Calculations with SevenNet-l3i5 in SevenNet, done one candidate at a time, are used to find which of 13 crystals that contain iridium has a maximum zone-centre phonon frequency without LO shift of 415.23 cm⁻¹ within 10.00 cm⁻¹.

Each candidate's mean atomic mass, known beforehand, is given in the following table.

```
candidate,structure,mean atomic mass (u)
Co3IrSi8,Cmmm,49.5
IrRuSiGe,P4mm,98.5
TiIrRu2Si4,Pm,69.3
Al3NiIrRu,P4mm,72.2
AlCuIrRu,P4mm,96.0
TaMnAlIr,F-43m,113.8
Cu7Ir,P4/mmm,79.6
BaSrIrO4,I4mm,68.7
VFeIrGe,F-43m,92.9
Ta3NbIr4,I4/mmm,175.6
Pd2IrRuGe2,P-6m2,108.6
KScIrO4,I4mm,48.6
Al8CoRh2IrRu4,Cmmm,67.3
```

In earlier results for crystals that contain iridium, crystals whose mean atomic mass is higher mostly had a lower maximum zone-centre phonon frequency without LO shift. The search follows this rule within the family.

Starting with Al3NiIrRu gives 390.82 cm⁻¹. With the result too low, BaSrIrO4 is chosen for its lower mean atomic mass of 68.7 u. It returns 582.80 cm⁻¹. With the result too high, TiIrRu2Si4 is chosen for its higher mean atomic mass of 69.3 u. It returns 409.96 cm⁻¹. Here the crystal that was looked for is found, and no further candidates are needed.